Here 11 crystals that contain gallium are checked one at a time for a formation energy of -2.1278 eV/atom, to within 0.0200 eV/atom, using MS-PBEl in VASP 6.6.1. We have the volume per atom for all candidates from earlier calculations. They are listed here.

| candidate | volume per atom (Å³) |
|---|---|
| Ga4Sb3P (P-43m) | 26.6 |
| Nb2GaC (R-3m) | 14.6 |
| Ga2CuAgSe4 (I-4) | 23.7 |
| V2Ga (I4/mmm) | 13.8 |
| Ga4SbP3 (P-43m) | 22.6 |
| V3Ga2WC2 (P3m1) | 12.2 |
| Ga4CuIr (I422) | 15.3 |
| GaB2Sb3 (Imm2) | 21.5 |
| V2GaC (R-3m) | 11.9 |
| Li3AlGa2O6 (P-31m) | 9.0 |
| GaHgTe2 (I4/mcm) | 28.9 |

Earlier results for crystals that contain gallium show that those with a larger volume per atom mostly have a higher formation energy. We use this to choose the next candidate. The search opens with V2GaC, whose formation energy is -0.4749 eV/atom. The result is too high. We move to Li3AlGa2O6, whose volume per atom is smaller at 9.0 Å³, and get -2.1203 eV/atom. This crystal meets the target, and we stop.